## Finding the shear strain between [1-100] and [11-20] that gives ZnS (wurtzite) the wanted minimum direct gap

The question is at which shear strain between [1-100] and [11-20] the minimum direct gap of ZnS (wurtzite) reaches 3.743 eV, within 0.004 eV. I answered it with TASK calculations in GPAW 26.7.0. For the geometries, I used structures that had already been relaxed with HSE06, a different method. Runs are limited to 0, +1.2, +2.4 and +3.6 %, and no other settings are available.

First run: 0 %, giving 3.832 eV. Since the first run used an extreme setting and its value was too high, the search can only move one way from there. The next run, with +1.2 %, gave 3.807 eV. Drawing a straight line through the last two results puts the target at roughly +4.3 %. The closest available setting, +3.6 %, gives 3.742 eV. That's within the tolerance, so the search is done.